### The band gap across crystals of space group P-3m1: finding a match

In this exercise we look among 8 crystals of space group P-3m1 for one with a band gap of 5.213 eV, within 0.100 eV. The band gap is calculated for one candidate at a time with PBE0@PBE in GPAW. The structures entering these calculations come from an earlier relaxation with PBE+D3(BJ). The mean atomic mass of every candidate is known in advance and is given in the following table.

| candidate | mean atomic mass (u) |
|---|---|
| ZrMo2O8 | 37.37 |
| Hf3SnS8 | 75.89 |
| WMoSe4 | 99.28 |
| Hf5Se2S8 | 87.12 |
| ZrTe2O8 | 43.13 |
| GeSn3Se6S2 | 80.56 |
| Sn2Se3S | 84.40 |
| GaInSe2 | 85.62 |

Earlier results for crystals of space group P-3m1 show that those with a higher mean atomic mass mostly have a smaller band gap, and we use this to guide the choice of candidates.

The calculation for GeSn3Se6S2, our first candidate, yields 1.241 eV. Since we are below the target, the next candidate should have a lower mean atomic mass. We choose ZrMo2O8, whose mean atomic mass is 37.37 u, and get 5.630 eV. From the last two results, a linear estimate gives a mean atomic mass of roughly 41.47 u. Among the candidates left, ZrTe2O8 is nearest with 43.13 u. The result is 5.220 eV. This is the crystal we wanted, found after three runs.